## Effect of biaxial strain in the (001) plane on the band gap of Ga6P5N (C222)

At what biaxial strain in the (001) plane does the band gap of Ga6P5N (C222) come to 0.64 eV, within 0.03 eV? Calculations with PBE in VASP 6.6.1 answer this. The computed data cover only the settings -1.2, 0, +1.2 and +2.4 %.

The search starts at −1.2 %, with 0.77 eV. A value above the target at the outermost setting leaves settings on one side only. The next, 0 %, yields 0.75 eV. A further step, to +1.2 %, yields 0.69 eV. By a straight line through the two latest runs, the target lies at about +2.2 %, so +2.4 % is next, giving 0.55 eV. Neither +1.2 % nor +2.4 %, adjacent among the available settings, gives a result within the tolerance of the target value, although the target of 0.64 eV lies between them. The best available is +1.2 %, at 0.69 eV. The straight line joining the two results meets the target at about +1.6 %.